This search uses r2SCAN+D4 in VASP to calculate the volume per atom of 9 crystals with the zinc-blende structure, one at a time, until one comes to 22.63 Å³ within 0.30 Å³. Each candidate's mean atomic mass is already available. Here they are.

| candidate | mean atomic mass (u) |
|---|---|
| GaAs | 72.32 |
| BP | 20.89 |
| ZnS | 48.72 |
| InP | 72.90 |
| TiSe | 63.42 |
| InAs | 94.87 |
| AlAs | 50.95 |
| CdS | 72.23 |
| PtTe | 161.34 |

Previous results for crystals with the zinc-blende structure point to a simple pattern. Where the mean atomic mass is higher, the volume per atom is mostly larger as well, and the search follows that.

We start with PtTe. Its volume per atom comes out at 26.41 Å³.

Too high, so the next pick has a lower mean atomic mass. That is InAs, at 94.87 u, and it comes out at 28.19 Å³.

Here the rule of thumb fails: InAs lands further from the target. Mean atomic mass is clearly only part of the picture. The search continues. Since the result exceeds the target, AlAs is chosen next for its lower mean atomic mass of 50.95 u. Its value is 22.64 Å³.

That is a match, which ends the search after three runs.